Which strain along [100] under uniaxial stress gives ZrIn2F6 (C2/m) a minimum direct gap of 3.129 eV, within 0.004 eV? This is determined with PBEsol in the unnamed plane-wave code. Runs are possible only at the following settings: -2, -1, 0, +1 and +2 %.

First run at 0 %: 3.090 eV.

Too low. With one run the direction is unknown, so a second run is made at +2 %: 3.130 eV.

That is close enough to the target, so the search stops here.